WMo3S8 (Imm2): adjusting share of S replaced by Se to reach a chosen mean nearest-neighbour distance

This section searches for the share of S replaced by Se that brings the mean nearest-neighbour distance of WMo3S8 (Imm2) to 2.4514 Å, within 0.0060 Å. All runs use MACE-MPA-0+D3(BJ) in MACE 0.3.16. We can only run the calculations at 0, 12.5, 50, 75 and 100 %.

The search starts at 75 %, where the result is 2.4728 Å.

This is too high, and one run does not show which way to move, so we make a second run at 50 %. It gives 2.4474 Å.

The result falls within the tolerance, so no further run is needed.

If we interpolate between the runs, we find that exactly 2.4514 Å lies at about 53.9 %.